Among 13 crystals that contain antimony, one with a volume per atom of 14.0 Å³, within 0.8 Å³, is sought. Calculations with rev-vdW-DF2 in VASP are run one candidate at a time.

The following table lists the candidates with their mean atomic mass, known beforehand.

| candidate | structure | mean atomic mass (u) |
|---|---|---|
| AlGa3In2Sb6 | P3m1 | 99.7 |
| InSb3Te6 | Pm | 124.6 |
| BiSb3Te6 | Pm | 134.0 |
| Bi3Sb3Te3Se4S2 | P1 | 117.0 |
| ScGeSbSe4 | R3m | 79.3 |
| Sb5As3Se12 | Pm | 89.1 |
| Mn2SbP2 | P6_3/mmc | 58.7 |
| Sb2AsSe2 | C2/m | 95.3 |
| B6SbN5 | P-62m | 21.4 |
| AuGe2SbTe5 | P3m1 | 122.4 |
| Sn4Sb3AsTe8S2 | Cm | 111.1 |
| BSbN2 | P-3m1 | 40.1 |
| Ga3B2SbN6 | P3m1 | 36.4 |

We choose candidates using a trend in earlier results for crystals that contain antimony. In these, the volume per atom is mostly larger when the mean atomic mass is higher. The search begins with Mn2SbP2. Its volume per atom is 15.6 Å³. This is too high, so the next candidate has a lower mean atomic mass: Ga3B2SbN6, with 36.4 u. It gives 11.7 Å³. Joining the last two results by a straight line points to a mean atomic mass near 49.6 u. BSbN2 is nearest among those left, with 40.1 u, and gives 14.0 Å³. This crystal is the one we looked for. The search ends here.